In this part we want to find which of 8 crystals that contain arsenic has a density of states near the Fermi level of 0.649 states/eV per atom, within 0.020 states/eV per atom. The density of states near the Fermi level is calculated for one candidate at a time with LDA in GPAW 26.7.0. We did not relax the structures in this step. They had already been relaxed with rev-vdW-DF2. The known mean atomic mass values of the candidates are these:

| candidate | structure | mean atomic mass (u) |
|---|---|---|
| Al2In2AsN3 | P3m1 | 50 |
| GaBAsN | P3m1 | 42 |
| VPbAsN | P3m1 | 87 |
| InBAsN | P3m1 | 54 |
| WMoAs2I2 | P-6m2 | 114 |
| WAs2 | I4/mmm | 111 |
| AlBAsN | P3m1 | 32 |
| CrNiAs2Se6 | C2 | 73 |

Our choice was guided by earlier results for crystals that contain arsenic, where those with a higher mean atomic mass mostly also have a higher density of states near the Fermi level.

For WAs2, our first candidate, we get a density of states near the Fermi level of 0.704 states/eV per atom.

The value is above the target, so we picked VPbAsN, which has a lower mean atomic mass (87 u). Its result is 0.645 states/eV per atom.

So this is the crystal we were looking for.